Among 9 crystals that contain tantalum, which reaches a longitudinal speed of sound of 6.286 km/s to within 0.090 km/s? Calculations with UPET at the PET-OMAD-S level, one crystal at a time, decide it.

Candidates and their mean atomic mass, known beforehand:

```
candidate	mean atomic mass (u)
HfTa2MoC4 (Pmm2)	86
TiTaRuW (F-43m)	128
Hf2TaC2N (P3m1)	96
TaNb5C2N4 (C2/m)	60
Ti2TaMoSi4 (Pmm2)	61
TaAs (I4_1md)	128
TiTaSi3Ge (C2)	64
HfTa3Si4 (Pm)	104
YTaB4 (Pmmm)	52
```

Among crystals that contain tantalum, a higher mean atomic mass has mostly gone with a lower longitudinal speed of sound in earlier results. The choice follows this.

Starting with Hf2TaC2N, the longitudinal speed of sound comes out as 5.908 km/s.

Since the value is too low, we pick HfTa2MoC4 with its lower mean atomic mass (86 u) and obtain 6.144 km/s.

Too low. Next is TiTaSi3Ge, with the lower mean atomic mass of 64 u, giving 6.407 km/s.

The search ends without a match. The results so far and the search rule put the wanted mean atomic mass between 64 u and 86 u, and no untried candidate falls in that range. The closest result was that of TiTaSi3Ge, at 6.407 km/s.